### Adjusting the biaxial strain in the (110) plane to set the density of GaInAsP (P-4m2)

We seek the biaxial strain in the (110) plane at which GaInAsP (P-4m2) has a density of 4.959 g/cm³, to within 0.008 g/cm³, and determine it with GFN1-xTB calculations in tblite. For this question the available settings are -3.6, -2.4, -1.2 and 0 %, and the answer must be drawn from among them.

A first calculation at 0 % yields 4.912 g/cm³. It helps here to recall that stretching a crystal usually lowers its density. The value obtained so far is too low, so the next run uses -2.4 %, on the side this indicates, and yields 5.018 g/cm³. A linear estimate from the last two runs places the target near -1.1 %. We take the nearest available setting, -1.2 %, and obtain 4.963 g/cm³. This is close enough to the target, and no further run is needed.